The aim is to find which of 13 crystals that contain magnesium has a formation energy of −0.76 eV/atom, within 0.04 eV/atom, calculating one candidate at a time with LDA in CP2K 2026.2.

Known values of mean atomic mass for the candidates are collected below.

```
candidate            mean atomic mass (u)
Mg2SiSnN4 (I-4)                     31.43
MgZn3HgS5 (R3m)                     58.13
MgZnCd2Te4 (Cm)                    103.11
Mg2SiGeSe6 (R3)                     62.32
Mg3NF3 (Pm-3m)                      20.56
Mg2SbSe2 (P6_3/mmc)                 65.66
Mg2AlAgS4 (I-42m)                   38.96
MgIn4CuS8 (F-43m)                   57.40
Mg3HgS4 (P-4m2)                     50.22
MgSiN2 (Pna2_1)                     20.10
MgS (wurtzite)                      28.18
CaMg2BiAs (P3m1)                    74.52
MgCdSeS (Pmm2)                      61.94
```

In earlier results for crystals that contain magnesium, mean atomic mass and formation energy mostly rise together: a higher mean atomic mass goes with a higher formation energy. This guides the choice.

For the first candidate, MgSiN2, the formation energy comes out at −1.50 eV/atom.

Since the result is too low, Mg3HgS4 is chosen next for its higher mean atomic mass of 50.22 u, and it gives −1.14 eV/atom.

Next, CaMg2BiAs is chosen, since its mean atomic mass of 74.52 u lies nearest to the 82.01 u given by a straight line through the last two results. It gives −0.77 eV/atom.

At −0.77 eV/atom, CaMg2BiAs lies within the tolerance, so the search ends after three runs.